Question: which of 11 crystals that contain zirconium has a Debye temperature of 654.05 K, within 20.00 K? The Debye temperature is calculated with PET-OMat-S in UPET 0.3.1, one candidate at a time. Values of the volume per atom from earlier calculations are given for each candidate in the table below.

| candidate | structure | volume per atom (Å³) |
|---|---|---|
| ZrVSiGe | Pmm2 | 16.482 |
| ZrTaNb4N6 | C2/m | 11.209 |
| ZrHfNb4 | F-43m | 20.182 |
| Zr3HfC4 | Pm-3m | 12.922 |
| ZrRu3C | Pm-3m | 13.687 |
| Zr2PC | P-3m1 | 15.662 |
| ZrInCuBi | P4/nmm | 21.287 |
| Zr3CN2 | I4/mmm | 12.448 |
| Zr3Hf5S4 | Cm | 19.805 |
| ZrTi3Si2Ge2 | Pm | 16.332 |
| ZrHfNbN3 | P3m1 | 11.612 |

In earlier results for crystals that contain zirconium, volume per atom and Debye temperature mostly move in opposite directions, with a larger volume per atom corresponding to a lower Debye temperature. Candidates are chosen accordingly.

The first candidate is ZrTi3Si2Ge2. Its Debye temperature comes out as 472.06 K. This is too low, so a crystal with a smaller volume per atom is next: Zr3CN2, with a volume per atom of 12.448 Å³. It gives 659.62 K. This is within the tolerance of the target, so this crystal is the one sought.